Which of 13 crystals of space group Amm2 that contain tungsten has a density of 6.3 g/cm³, to within 0.4 g/cm³? Candidates are calculated one after another with PBEsol in GPAW. The mean atomic mass of each candidate is already known and is listed below.

| candidate | mean atomic mass (u) |
|---|---|
| Zr3Ru2WSi3 | 83 |
| Cr2WB3 | 53 |
| W2SiGe3 | 102 |
| WMoO5 | 51 |
| HfTiW2Si8 | 68 |
| RuWO5 | 52 |
| TaW2C3 | 97 |
| TaW2N3 | 98 |
| MnWC2 | 66 |
| TiAl4W | 57 |
| Co5IrW2 | 107 |
| Ti4Ta2WMoSi8 | 66 |
| Co3Ir3W2 | 140 |

Previous results for crystals of space group Amm2 that contain tungsten suggest that the density is mostly higher when the mean atomic mass is higher, and the candidates are chosen accordingly. The initial calculation, for TaW2C3, returns 15.2 g/cm³. That is too high, so the next candidate has a lower mean atomic mass: WMoO5, at 51 u. It gives 6.6 g/cm³. The result is within the tolerance, and the search ends with this crystal.